# Which biaxial strain in the (110) plane brings the volume per atom of AlCo (CsCl type) to its target value

Our aim was to locate the biaxial strain in the (110) plane at which AlCo (CsCl type) has a volume per atom of 11.51 Å³, allowing a deviation of 0.01 Å³, and we did this through a series of PBE calculations in CP2K. The set of settings we were able to run comprises -0.5, 0, +0.5 and +1 % and nothing else.

The search opened with a run at 0 %, which gave 11.60 Å³. Since stretching a crystal usually gives it more volume, and the value found so far was too high, the search shifted to -0.5 %, where the result was 11.51 Å³. That is close enough to the target of 11.51 Å³, and no further runs were needed.